The search seeks, among 11 films with (100) faces, one with an electron affinity of 2.54 eV to within 0.09 eV, calculating each candidate in turn with PBEsol in Quantum ESPRESSO.

From earlier calculations, the candidates have the following band gaps.

| candidate | crystal structure | film | band gap (eV) |
|---|---|---|---|
| TiSnO4(100) | I-4m2 | 5.8 Å | 2.19 |
| GaAlP2(100) | Pmn2_1 | 7.7 Å | 1.81 |
| Ta2O5(100) | Pmmn | 9.6 Å | 2.33 |
| YAlO3(100) | Pnma | 5.3 Å | 3.29 |
| MgCd4Te3Se2(100) | I-4m2 | 6.7 Å | 1.34 |
| Zn3CdHgSe5(100) | Imm2 | 4.1 Å | 1.69 |
| SiO2(100) | P4_32_12 | 7.5 Å | 5.69 |
| ZrTiO4(100) | C2/m | 12.1 Å | 3.09 |
| Ga3AsP2(100) | Imm2 | 5.8 Å | 0.26 |
| TiSiO4(100) | Pmn2_1 | 8.4 Å | 2.24 |
| In2SeS(100) | Pmn2_1 | 6.0 Å | 0.68 |

Among films with (100) faces, a larger band gap has mostly gone with a smaller electron affinity in earlier results. The choice of candidates follows this rule. The first candidate, Zn3CdHgSe5(100), gives an electron affinity of 3.77 eV. The value is too high. YAlO3(100) is calculated next, because its band gap of 3.29 eV is larger. The result is 2.52 eV. It is thus the crystal sought, found after two runs.